Goal: a volume per atom of 16.44 Å³ for TiAg (P4/nmm), within 0.02 Å³, by varying the biaxial strain in the (001) plane. All runs use PBEsol in VASP 6.6.1. The available settings are -3, -2, -1 and 0 %. Runs at other settings are not possible.

Starting at 0 %, the result is 16.58 Å³. The current value is too high. Since stretching a crystal usually gives it more volume, the next run uses -1 %, which gives 16.45 Å³. The tolerance is met, which completes the search after two runs.